Calculations with SIESTA at the PBEsol level were carried out candidate by candidate to find which of 10 crystals that contain zinc has a maximum zone-centre phonon frequency without LO shift of 214 cm⁻¹ within 20 cm⁻¹. Earlier calculations provide the mean nearest-neighbour distance for every candidate, as summarized below.

```
candidate,structure,mean nearest-neighbour distance (Å)
LaZn,CsCl type,3.19
ZnHg2S3,P3m1,2.42
Zn4Ni,I4/mmm,2.37
MgZnO2,R-3m,2.12
MgZnNF,P-6m2,2.03
ZnGeN2,R3m,1.88
KZnSb,P6_3mc,2.87
ZnCdO2,P4/mmm,2.25
MgZn4SeS4,R3m,2.36
ZnSnN2,R3m,2.05
```

In earlier results for crystals that contain zinc, crystals with a larger mean nearest-neighbour distance mostly had a lower maximum zone-centre phonon frequency without LO shift, which guides the selection here. A first calculation for Zn4Ni gives 270 cm⁻¹. The value lies above the target, and the next candidate, ZnHg2S3, has a larger mean nearest-neighbour distance of 2.42 Å. It yields 349 cm⁻¹. The result for ZnHg2S3 runs counter to the rule of thumb and lies further from the target, so the mean nearest-neighbour distance does not settle the matter by itself. With the result above the target, we turned to KZnSb, whose mean nearest-neighbour distance of 2.87 Å is larger, and found 209 cm⁻¹. The search therefore ends with this crystal, which is the one that was sought.